### Locating the biaxial strain in the (010) plane at which Si6Ge3Sn3N16 (P1) attains a target band gap

Calculations with r2SCAN, performed in VASP 6.6.1, are used to determine the biaxial strain in the (010) plane at which the band gap of Si6Ge3Sn3N16 (P1) equals 3.238 eV to within 0.006 eV. Calculations are available only at the following settings: -2.25, -1.5, -0.75 and 0 %.

The initial setting is −0.75 %. This gives 3.177 eV. The result lies below the target. To establish which way to proceed, the calculation is repeated at −2.25 %, with the result 3.239 eV. This value satisfies the tolerance, and the search therefore ends. An interpolation between runs places the exact value of 3.238 eV at approximately −2.226 %.